**Screening crystals that contain tellurium for a given volume per atom**

Problem: which of 10 crystals that contain tellurium has a volume per atom of 31.15 Å³ within 0.50 Å³? The volume per atom is calculated one candidate at a time with PBEsol+D3(BJ) in VASP 6.6.1.

Values of mean atomic mass, already known for all candidates, are as follows.

| candidate | structure | mean atomic mass (u) |
|---|---|---|
| CuTe | Pmmn | 95.57 |
| HgTe | I-4m2 | 164.09 |
| CdSnTe2 | R-3m | 121.58 |
| CrTe2 | P-3m1 | 102.40 |
| Bi2Te3 | R-3m | 160.15 |
| NbTe | WC type | 110.25 |
| BeTe | zinc blende | 68.31 |
| TiTe2 | CdI2 type | 101.02 |
| BiTe | rock salt | 168.29 |
| LaTe | rock salt | 133.25 |

In earlier results for crystals that contain tellurium, the volume per atom mostly rises with the mean atomic mass: a higher mean atomic mass goes with a larger volume per atom. The candidates are chosen accordingly.

1. Starting with BeTe, the calculated volume per atom is 21.25 Å³.
2. The result falls short of the target. The next candidate has a higher mean atomic mass: LaTe (133.25 u), giving 31.35 Å³.

The tolerance is met, and this crystal is the one looked for. The search took two runs.